Finding the biaxial strain in the (0001) plane that gives WMo3Se5S3 (P3m1) the wanted band gap

We want to find the biaxial strain in the (0001) plane that brings the band gap of WMo3Se5S3 (P3m1) to 0.318 eV, within 0.005 eV. The band gap is calculated with PBE+D3(BJ), using GPAW. Only the settings -3.6, -2.4, -1.2 and 0 % can be used for the calculations.

We start at 0 %, which gives 0.223 eV. The starting setting sat at the edge of what is available, and the value it produced is too low. That leaves only settings on one side. Running −2.4 % next gives 0.278 eV. Drawing a straight line through the last two results gives about −4.1 % for the target. The closest setting that can be run is −3.6 %. It gives 0.319 eV. This is within the tolerance, so the search ends here after three runs.

For reference, all runs are collected in the following table in the order they were made.

```json
[
  {"strain (%)": 0, "band gap (eV)": 0.223},
  {"strain (%)": -2.4, "band gap (eV)": 0.278},
  {"strain (%)": -3.6, "band gap (eV)": 0.319}
]
```